Reaching a target mean nearest-neighbour distance in FeSi (P2_13) by adjusting the thickness of a film with (001) faces

The target is a mean nearest-neighbour distance of 2.296 Å for FeSi (P2_13), with a tolerance of 0.001 Å. Runs with r2SCAN in VASP are made at different values of the thickness of a film with (001) faces until it is met. Runs can be carried out at 4.4, 6.6, 8.8 and 11.1 Å, and at no other setting.

The search begins at 6.6 Å, which yields 2.305 Å.

This value is too high. One run does not show which way to move, so a second run is made at 8.8 Å. It gives 2.296 Å.

This result is within the tolerance. No further run is needed.